Which pressure yields the wanted mean nearest-neighbour distance in Cu3Au (Cu3Au type)

Which pressure gives Cu3Au (Cu3Au type) a mean nearest-neighbour distance of 2.5871 Å? A deviation of up to 0.0020 Å is accepted. The mean nearest-neighbour distance is calculated with LDA in GPAW. The available settings are 0, 4, 8 and 12 GPa. No others can be computed.

The first setting tried is 12 GPa. It yields 2.5578 Å. So far the result is too low. We know that pressure usually brings the atoms closer together. That points to 8 GPa, which gives 2.5719 Å. Assuming a straight line through the last two runs, the target falls at about 3.7 GPa. The nearest setting, 4 GPa, gives 2.5874 Å. This meets the target, 2.5871 Å, within the tolerance. The search took three runs.